Here I try to find, out of 12 crystals that contain indium, one whose maximum zone-centre phonon frequency without LO shift is 224.7 cm⁻¹ within 20.0 cm⁻¹. Each candidate is calculated separately with LDA in CP2K. For each candidate, the bulk modulus is available from earlier calculations:

| candidate | bulk modulus (GPa) |
|---|---|
| InSe (P-6m2) | 29 |
| GaInTeSe (P3m1) | 29 |
| GaInBiP (Pmm2) | 56 |
| AlGaIn2Sb4 (R3m) | 50 |
| GaInSbAs (P3m1) | 57 |
| AlGaInSb3 (P3m1) | 52 |
| Sc2AlInN4 (P2/m) | 224 |
| AlInBiAs (R3m) | 52 |
| ScInO3 (R3c) | 189 |
| GaIn2BiP2 (P3m1) | 61 |
| In3Sb2P (Imm2) | 53 |
| ScInN2 (R-3m) | 210 |

I chose candidates with this in mind: among crystals that contain indium, earlier results show that the maximum zone-centre phonon frequency without LO shift is mostly higher where the bulk modulus is higher. My first calculation is for Sc2AlInN4 and gives 697.2 cm⁻¹. That is too high, so I take a crystal with a lower bulk modulus next: InSe, with 29 GPa. It gives 231.1 cm⁻¹. So this crystal is the one I was looking for, found after two runs.